The question here is which biaxial strain in the (001) plane gives TaMo5 (Cmmm) a volume per atom of 16.602 Å³, within 0.030 Å³. We calculate the volume per atom with PBE, using VASP. We can only run the calculations at -1, 0, +1 and +2 %.

We begin with a run at +1 %, which gives 16.376 Å³.

The current value is too low, and stretching a crystal usually gives it more volume. The next setting is therefore +2 %. It returns 16.594 Å³. The result falls within the tolerance, so no further run is needed.